Thickness of a film with (11-20) faces and the band gap of Li2HCl (R-3m): locating a target value

Exercise: at which thickness of a film with (11-20) faces does the band gap of Li2HCl (R-3m) reach 3.161 eV, within 0.020 eV? We answer this with calculations using LDA in Quantum ESPRESSO. The structures used here come from an earlier relaxation with r2SCAN. Only the following settings can be computed: 5, 8.3, 11.6 and 15 Å.

First, a run at 8.3 Å. This gives 3.305 eV.

The value is above the target. We do not yet know the direction. A second run at 5 Å gives 3.152 eV.

The target of 3.161 eV is reached within the tolerance. The search ends after two runs.